The search concerns TiTaW2Mo4 (P4/mmm) and asks which biaxial strain in the (001) plane brings its volume per atom to 15.78 Å³, within 0.02 Å³. The answer is obtained from LDA calculations in VASP. Calculations are available only at 0, +0.75, +1.5 and +2.25 %.

Starting at 0 %, the calculation gives 15.33 Å³. The value obtained so far is too low. Since stretching a crystal usually gives it more volume, the next setting is +1.5 %, which gives 15.63 Å³.

A straight line through the two most recent results suggests the target near +2.25 %. The closest available setting is at +2.25 %, and there the value is 15.78 Å³. The value is thus close enough to the target of 15.78 Å³, and the search concludes.